# Screening crystals that contain tin for a target basal-plane Drude plasma energy

Which of these 13 crystals that contain tin comes to a basal-plane Drude plasma energy of 8.7 eV within 0.1 eV? Candidates are taken one at a time, with PBE calculations in VASP.

Earlier calculations give the following values of volume per atom for the candidates.

| candidate | volume per atom (Å³) |
|---|---|
| SnP (I4mm) | 22.727 |
| CuAgSn2 (P-3m1) | 21.641 |
| Ni3AuSn2 (P-3m1) | 15.315 |
| Sn2O (CdI2 type) | 19.856 |
| NiAuSnBi (P3m1) | 21.760 |
| InSn (P4/nmm) | 28.083 |
| Ag2AuSn (P3m1) | 20.116 |
| CuAuSn (I4/mmm) | 18.782 |
| CuSn (NiAs type) | 19.375 |
| LaNi2Sn2 (I4/mmm) | 21.216 |
| NiAgSn2 (P-3m1) | 20.451 |
| NiCuSn (I4/mmm) | 15.165 |
| SnPb (P4/nmm) | 30.008 |

For crystals that contain tin, earlier data show a higher basal-plane Drude plasma energy mostly accompanying a larger volume per atom. That trend informs which candidate comes next. First up is SnP, which gives 8.5 eV. The value falls short, so we pick InSn, with a larger volume per atom of 28.083 Å³. Result: 8.7 eV. This crystal meets the target of 8.7 eV, so no further candidates need checking.